Minimum direct gap search among crystals that contain aluminium

Goal: a minimum direct gap of 0.63 eV, within 0.05 eV, among 10 crystals that contain aluminium. Method vdW-DF-cx, program VASP, one crystal per run. Input structures: relaxed with PBE. Known mean atomic mass for all candidates:

| candidate | structure | mean atomic mass (u) |
|---|---|---|
| Al5As2P3 | Imm2 | 37.8 |
| AlIn2P3 | P3m1 | 58.3 |
| ScAlIn2N4 | I-42m | 44.7 |
| Y2ScAlN4 | R-3m | 38.2 |
| AlIn2BN4 | I-42m | 40.4 |
| Al2GaPN2 | P2_1 | 30.4 |
| AlGaTlP3 | Imm2 | 65.7 |
| YAlIn2N4 | I-42m | 50.2 |
| Al2GaAsN2 | P2_1 | 37.8 |
| AlGaIn2N4 | I-42m | 47.8 |

Guide for the search: in earlier results for crystals that contain aluminium, minimum direct gap mostly falls as mean atomic mass rises, a higher mean atomic mass going with a smaller minimum direct gap. First candidate: Y2ScAlN4. Minimum direct gap: 1.28 eV. Above target. The next candidate, YAlIn2N4, has a higher mean atomic mass of 50.2 u and returns 1.35 eV. Away from the target with YAlIn2N4, contrary to what mean atomic mass suggested. Continuing the search. Since the value exceeds the target, the search moves to a higher mean atomic mass. AlGaTlP3, at 65.7 u, gives 0.66 eV. Accepted as the crystal looked for. Total: three runs.